The question was at which biaxial strain in the (001) plane the density of SiGe2C (P-4m2) reached 4.655 g/cm³, within 0.020 g/cm³. We answered it with PET-OMat-S calculations in UPET. The answer had to come from runs at -3, -1.5, 0, +1.5 and +3 %. Those were the only settings allowed.

At 0 %, the first run gave 4.587 g/cm³.

Stretching a crystal usually lowers its density. The value so far was too low, so this fixed the side to search. We ran −1.5 % and obtained 4.669 g/cm³.

This was within the tolerance. The search stopped.